## Selecting from crystals that contain fluorine by density

Which of these 11 crystals that contain fluorine has a density of 10.37 g/cm³, within 0.10 g/cm³? We calculate the density with PBE in VASP, one candidate at a time.

For every candidate we already know the mean atomic mass, as the following table shows.

\begin{tabular}{lr}
\hline
candidate & mean atomic mass (u) \\
\hline
Hf4F3 (P-43m) & 110.14 \\
GeF5 (Cmmm) & 27.94 \\
PrAlF (P4/mmm) & 62.30 \\
Y2SiF2 (P6/mmm) & 48.78 \\
Ga2PtF6 (Fm-3m) & 49.83 \\
LiF (P6\_222) & 12.97 \\
Li4BrF3 (Pmm2) & 20.58 \\
Li4CF (P4/mmm) & 9.79 \\
BaAgF3 (P4/mmm) & 60.44 \\
Si3F4 (F-43m) & 22.89 \\
Si2F (P6/mmm) & 25.06 \\
\hline
\end{tabular}

The search is guided by a trend seen in earlier results for crystals that contain fluorine, where a higher mean atomic mass mostly goes with a higher density. We begin with Si2F, which gives 3.00 g/cm³. The result is below the target, so the next candidate should have a higher mean atomic mass. We take Hf4F3, whose mean atomic mass is 110.14 u, and get 10.43 g/cm³. This crystal meets the target of 10.37 g/cm³ within the tolerance, so it is the one we were looking for. The search took two runs.